# Matching a wanted minimum direct gap within crystals that contain silicon

Among 10 crystals that contain silicon, one with a minimum direct gap of 3.53 eV, within 0.20 eV, is sought. Candidates are calculated one at a time with LDA in Quantum ESPRESSO 7.5. The structures used here are those relaxed with PBE.

The table gives the mean atomic mass, already known, for every candidate.

| candidate | structure | mean atomic mass (u) |
|---|---|---|
| Si5GeN8 | I-4 | 23 |
| Ti2PdPtSiGe | Pmm2 | 83 |
| SiGeO4 | P2_1/c | 27 |
| Si2GeN4 | R3m | 26 |
| Si3Ge3N8 | C2 | 30 |
| SiO2 | P3_221 | 20 |
| SiO2 | rutile | 20 |
| Si3N4 | Fd-3m | 20 |
| Zr2Si3C5 | R3m | 33 |
| Zn3SiO5 | P4/nmm | 34 |

In earlier results for crystals that contain silicon, the minimum direct gap is mostly smaller where the mean atomic mass is higher. Candidates are chosen accordingly. SiGeO4 comes first and gives 2.62 eV. To bring the value up, SiO2 (P3_221) with a lower mean atomic mass (20 u) is calculated next: 5.77 eV. The last two results, joined by a straight line, reach the target at a mean atomic mass of about 25 u. Of the remaining crystals, Si2GeN4 with 26 u is closest. It gives 2.42 eV. A straight line through the last two points calls for a mean atomic mass of about 24 u. Si5GeN8, whose mean atomic mass is 23 u, comes nearest and gives 3.60 eV. This crystal meets the target 3.53 eV within the tolerance and ends the search after four runs.